The aim is the pressure at which CoSi (P2_13) has a mean nearest-neighbour distance of 2.2881 Å, within 0.0007 Å. Runs with PBEsol in VASP are used to find it. Runs are available only at 0, 1.5, 3 and 4.5 GPa.

The first run, at 0 GPa, gives 2.2977 Å.

So far the value was too high. The next setting, 3 GPa, lies on the side indicated by the fact that pressure usually brings the atoms closer together. Its result was 2.2897 Å.

Still short of the target after a step in the right direction, the search moves on to 4.5 GPa: 2.2860 Å.

The target of 2.2881 Å falls between the results of the neighbouring settings 3 GPa and 4.5 GPa. No setting lies between them, and neither result is within the tolerance. 3 GPa gives the closest value, 2.2897 Å. Linear interpolation estimates the crossing at about 3.6 GPa.